This memo sets out a search for the biaxial strain in the (001) plane giving SnO2 (rutile) a density of 6.43 g/cm³ within 0.01 g/cm³, using PBE calculations in VASP. For this study, calculations are possible at 0, +0.75, +1.5 and +2.25 % and at no other setting.

Starting at 0 %, the value obtained is 6.63 g/cm³. It is known that stretching a crystal usually lowers its density. As the present value is too high, the next run uses +0.75 %, which returns 6.56 g/cm³. A straight line through the last two runs suggests +2.14 %. The nearest setting that can be used is +2.25 %, giving 6.43 g/cm³. This is within tolerance of the target, so the search ends after three runs.